Mean nearest-neighbour distance of Mg5ZnO6 (P2/m) as a function of strain along [001] under uniaxial stress, and where it meets the target

The task was to find, by calculation with rigid-ion Morse in LAMMPS 22 Jul 2025, the strain along [001] under uniaxial stress at which Mg5ZnO6 (P2/m) has a mean nearest-neighbour distance of 2.1026 Å within 0.0008 Å. Keep in mind that we can run it at -3.6, -2.4, -1.2 and 0 %, and at no other setting.

The first run was at -1.2 %, with a result of 2.1047 Å. The value so far is too high. Since stretching a crystal usually moves its atoms apart, the next setting belongs on the side that corrects this, so I tried -3.6 %, which gives 2.0975 Å. Going by a straight line through the last two points, the target should be reached near -1.9 %. The nearest available setting, -2.4 %, gave 2.1009 Å. The search ends without a setting that meets the tolerance. The target of 2.1026 Å falls between the results for -2.4 % and -1.2 %, which are neighbours among the available settings, yet neither is close enough. The nearer one is -2.4 %, with 2.1009 Å, and a straight line between the two results reaches the target at about -1.9 %.